# Finding the share of S replaced by Se that gives Sb4Te3S3 (Cm) a chosen formation energy

For Sb4Te3S3 (Cm), we look for the share of S replaced by Se that gives a formation energy of 0.0454 eV/atom, to within 0.0020 eV/atom. Each run is a PBEsol calculation in CP2K 2026.2. We can carry out runs at 0, 33.3, 66.7 and 100 % and at no other settings.

The first run, at 66.7 %, gives 0.0291 eV/atom. We are below the target, and one run cannot show the way. A second run, at 100 %, gives -0.0089 eV/atom. The result moved the wrong way, so the next run is at 0 %, in the opposite direction. It gives 0.0510 eV/atom. With the target between the values at 0 % and 66.7 %, the next setting is 33.3 %. There we find 0.0462 eV/atom. That is close enough to the target of 0.0454 eV/atom, so we stop.